## Selecting among crystals of space group P2/m by effective electron mass

The search looks among 9 crystals of space group P2/m for one with an effective electron mass of 0.379 mₑ, within 0.020 mₑ. Candidates are calculated one by one with optB88-vdW in CP2K.

Earlier calculations provide the band gap of all candidates. They are listed here.

| candidate | band gap (eV) |
|---|---|
| YScAl2N4 | 0.7 |
| Si3GeO8 | 3.5 |
| HfPtS4 | 0.7 |
| Hf3GeO8 | 2.4 |
| ZnHgPb6S8 | 0.9 |
| CaLuScTe2Se2 | 0.6 |
| GeSn3O8 | 0.4 |
| ZnHgPb6Te8 | 0.4 |
| Ti3GeO8 | 1.5 |

The choice among crystals of space group P2/m is guided by earlier results. Within crystals of space group P2/m, a larger band gap mostly comes with a larger effective electron mass.

First, HfPtS4 is calculated: 0.429 mₑ.

The result exceeds the target. GeSn3O8, whose band gap is smaller at 0.4 eV, follows and gives 0.138 mₑ.

A straight line through the last two points suggests a band gap of about 0.6 eV, so CaLuScTe2Se2, with 0.6 eV, is next. It gives 0.379 mₑ.

The crystal matches the target of 0.379 mₑ. The search ends after three runs.